# A search over the biaxial strain in the (111) plane for a target phonon-limited electron mobility at 300 K normal to the strained plane of GaP (zinc blende)

I ask at which biaxial strain in the (111) plane the phonon-limited electron mobility at 300 K normal to the strained plane of GaP (zinc blende) reaches 334.64 cm²/(V s), within 3.00 cm²/(V s), and answer this with PBEsol calculations in Quantum ESPRESSO. Mobilities combine HSE06 bands (VASP) with GGA electron–phonon couplings (Quantum ESPRESSO). Only the settings -3, -2, -1 and 0 % could be computed, so the answer has to be chosen from among them.

A first calculation at −2 % results in 312.64 cm²/(V s). Since the result is too low and one run does not indicate the direction, I add a run at −3 %, which gives 334.71 cm²/(V s). The result agrees with 334.64 cm²/(V s) within the tolerance, which concluded the search. In total I made two runs.